# Which biaxial strain in the (010) plane gives the wanted mean nearest-neighbour distance for Ga2O3 (C2/m)

The mean nearest-neighbour distance of Ga2O3 (C2/m) should come to 1.8421 Å, within 0.0010 Å. The question is which biaxial strain in the (010) plane achieves this. Runs with PBEsol in VASP are used to find out. Settings are fixed in advance. They are -3, -2, -1 and 0 %, and runs are possible at these only.

A first calculation at −2 % gives 1.8497 Å.
The value so far is too high. It is known that stretching a crystal usually moves its atoms apart. The next setting is therefore −3 %. It gives 1.8417 Å.
This lies within the tolerance. The search took two runs.
Between the runs, interpolation places exactly 1.8421 Å at roughly −2.95 %.